In this example we ask at which strain along [1-100] under uniaxial stress the band gap of Si4SnC5 (P3m1) reaches 0.85 eV, within 0.01 eV. We answer the question with calculations using PBEsol in VASP. The calculations can be carried out only at the following settings: 0, +1, +2 and +3 %.

We begin at 0 % and obtain 0.88 eV. Since the first run sat at the edge of the available settings and its value was too high, the remaining settings all lie on one side. Of these, +2 % is tried next and gives 0.82 eV. A straight line through the last two results reaches the target at about +1.0 %. The nearest available setting is +1 %, which gives 0.85 eV. This is within the tolerance of the target, so the search ends here after three runs.